We looked for the shear strain between [010] and [001] at which the mean nearest-neighbour distance of Ni2SiGe (Pmc2_1) comes to 2.331 Å, give or take 0.001 Å. All runs were done with RPBE in SIESTA. We only have calculations at 0, +2.25, +4.5 and +6.75 %, so those are the settings to choose from.

At +6.75 %, the first result is 2.329 Å.

At the end of the range, the first run gave a value that is too low. That leaves settings on one side only. Next is +4.5 %, which gives 2.335 Å.

This search has no setting that works. The target of 2.331 Å sits between the results for +4.5 % and +6.75 %, which are next to each other among the available settings, and neither is close enough. Of the two, +6.75 % comes nearest with 2.329 Å. A linear interpolation gives about +6.0 % for the target.